The aim here is to find the share of S replaced by Se at which NbS (WC type) has a lattice parameter c of 3.3143 Å, within 0.0010 Å. The lattice parameter c was calculated with r2SCAN in the unnamed plane-wave code. Runs could be performed only at 0, 3.7, 5.56 and 12.5 %.

Starting at 3.7 %, we obtain 3.3205 Å. The result is too high, but with only one point the direction of change is unknown. A second run at 5.56 % gives 3.3239 Å. Fitting a straight line to the last two points gives an estimate of about 0.3 %. The next run is at the nearest available setting, 0 %, and gives 3.3144 Å. The result falls within the tolerance, which completes the search after three runs.